The goal here is to find, among 15 crystals that contain calcium, a crystal with a volume per atom of 16.50 Å³, within 0.90 Å³. Each candidate is calculated separately with PBE in VASP.

Here are the candidates with their mean atomic mass, which is known in advance.

```
candidate         structure  mean atomic mass (u)
NaCaI3     cubic perovskite                  88.8
CaB2                   P2/m                  20.6
Ca2Se          antifluorite                  53.0
Ca4BeBi               F-43m                  63.1
Ca2C                   P222                  30.7
CaAl4O                   P1                  27.3
Ca8H                  I-4m2                  35.7
Ca3H2C               P4/mmm                  22.4
CaBe              NiAs type                  24.5
Ca2Sb3                 R-3c                  89.1
Ca2S3                 P-3m1                  35.3
Ca3Si2N               P-4m2                  31.7
CaO                wurtzite                  28.0
Ca3Si2                 R-3c                  35.3
CaNi2           cubic Laves                  52.5
```

Earlier results for crystals that contain calcium show that those with a higher mean atomic mass mostly have a larger volume per atom. We use this to guide the choice of the next candidate. A first calculation for Ca8H gives 37.57 Å³. Since the result is above the target, we look for a lower mean atomic mass. CaB2, at 20.6 u, gives 12.22 Å³. The linear estimate from the last two results is a mean atomic mass of about 23.1 u. The closest remaining candidate is Ca3H2C, with 22.4 u, and it yields 16.78 Å³. The search ends here, as this crystal matches what we were looking for.